Using LDA in CP2K, we calculate the substitution energy of 10 mercury-doped crystals one after the other until one of them comes within 0.050 eV of 0.879 eV.

We start from results that are already available. Earlier calculations give the following values of distance to the site's neighbours for the candidates.

| candidate | crystal structure | defect | mean distance to neighbours (Å) |
|---|---|---|---|
| Al2CdSe4 | I4_1/amd | Hg-doped, cell of 28 atoms | 2.59 |
| AlGaInP3 | P3m1 | Hg-doped, cell of 36 atoms | 2.50 |
| GaAgTe2 | I-42d | Hg-doped, cell of 32 atoms | 2.77 |
| GaIn2SbAs2 | P3m1 | Hg-doped, cell of 24 atoms | 2.63 |
| ZnIn2Se4 | I-4 | Hg-doped, cell of 35 atoms | 2.63 |
| AlInP2 | R3m | Hg-doped, cell of 28 atoms | 2.49 |
| AlSb | Pa-3 | Hg-doped, cell of 32 atoms | 2.79 |
| AlAgTe2 | I-42d | Hg-doped, cell of 32 atoms | 2.78 |
| GaSe | R3m | Hg-doped, cell of 28 atoms | 2.61 |
| Al2PN | P3m1 | Hg-doped, cell of 36 atoms | 2.41 |

In mercury-doped crystals, as earlier results show, the substitution energy mostly decreases as the distance to the site's neighbours becomes larger. This served as our guide in the search. We start with Hg-doped ZnIn2Se4, which gives 1.635 eV. Since the value is too high, the next choice is Hg-doped AlSb, with a larger distance to the site's neighbours of 2.79 Å. Its result is 0.537 eV. A straight-line estimate through the latest two results gives a distance to the site's neighbours of about 2.74 Å. Of the candidates not yet calculated, Hg-doped GaAgTe2 lies nearest, at 2.77 Å, and yields 0.872 eV. This crystal is the one the search was after. Finding it took three runs in total.